At what pressure does the band gap of LiCl (rock salt) come to 9.386 eV, within 0.003 eV? Calculations with G0W0@PBE in VASP 6.6.1 answer this. All structures are those obtained by prior relaxation with PBEsol. The computed data cover only the settings 0, 2.5, 5 and 7.5 GPa.

Initially, at 5 GPa, the value is 9.376 eV. The value is too low, and one run does not show which way to go, so 7.5 GPa is tried next: 9.393 eV. Between the neighbouring settings 5 GPa and 7.5 GPa, the result passes 9.386 eV, but neither setting comes within the tolerance. 7.5 GPa comes closest, with 9.393 eV. A linear estimate puts the target at about 6.5 GPa.